### Finding the pressure at which Si5Ge2Sn (P3m1) has the desired lattice parameter a

Calculations with r2SCAN, run in GPAW 26.7.0, are used to find the pressure that gives Si5Ge2Sn (P3m1) a lattice parameter a of 3.911 Å within 0.004 Å. The runs are restricted to the settings 0, 2, 4 and 6 GPa. Intermediate values cannot be computed.

Starting at 0 GPa, the result is 3.972 Å. The value obtained is too high. Physically, pressure usually shortens the lattice parameters. The search accordingly proceeds to 4 GPa, with a result of 3.910 Å.

The run at 4 GPa gives 3.910 Å, which meets the target. Two runs were needed in total. An interpolation between the runs places the exact target of 3.911 Å at about 3.94 GPa.